VO2 (P4_2/mnm): the pressure is sought at which the lattice parameter c equals 2.821 Å within 0.001 Å. Runs use HSE12s in the unnamed code. Runs are available only at 0, 2.5, 5 and 10 GPa.

The search begins at 0 GPa, with a result of 2.842 Å. The last result was too high. Given that pressure usually shortens the lattice parameters, 2.5 GPa is chosen next. It yields 2.836 Å. A straight line through the last two runs reaches the target at about 8.7 GPa. The nearest available setting, 10 GPa, gives 2.820 Å. This is within tolerance. The search ends.